How we set the distance to the site's neighbours of Al3Ni (R-3m) by changing the share of Al replaced by Cd

We wanted to find the share of Al replaced by Cd at which Al3Ni (R-3m) had a distance to the site's neighbours of 2.728 Å, give or take 0.010 Å. For that we ran PET-OMAD-S in UPET. Only the settings 0, 3.7, 8.33 and 16.67 % are admissible for the calculations.

To begin with we ran at 0 %, and the result was 2.451 Å. That first run, at the outermost setting, gave a value that was too low. Nothing lay past it, so we went the other way to 3.7 %, and the result was 2.629 Å. Since the last step had not gone far enough, we went on past it to 8.33 %. That gave 2.633 Å. We were moving the right way without getting there yet, so we pushed on to 16.67 % and got 2.721 Å. So we had hit the target within the tolerance and stopped.